# Matching a required transverse speed of sound within crystals that contain tin

To find a transverse speed of sound of 1.610 km/s within 0.050 km/s among 9 crystals that contain tin, the candidates are calculated one by one with PET-OMAD-S in UPET. The following table reports the mean nearest-neighbour distance of each candidate from earlier calculations.

| candidate | mean nearest-neighbour distance (Å) |
|---|---|
| Si3Sn3N8 (R3) | 1.807 |
| Zr4AlSn (P-6m2) | 2.866 |
| Pd2SnBi (P-6m2) | 2.749 |
| ZnHgSnSe4 (I-4) | 2.495 |
| Cu2GeSnP4 (I-4) | 2.287 |
| Ag3AuSn4 (P2/m) | 2.800 |
| Cu2SnS3 (Cm) | 2.288 |
| Na2AuSn (F-43m) | 3.001 |
| La4AlAgSn2 (C2/m) | 3.047 |

Among crystals that contain tin, a larger mean nearest-neighbour distance mostly goes with a smaller value of transverse speed of sound, according to earlier results. The search makes use of this. First, Pd2SnBi is calculated, giving a transverse speed of sound of 1.528 km/s. To raise the value, the next candidate is ZnHgSnSe4, with a smaller mean nearest-neighbour distance of 2.495 Å. Its result is 1.622 km/s. This is the crystal that was looked for, and the search ends.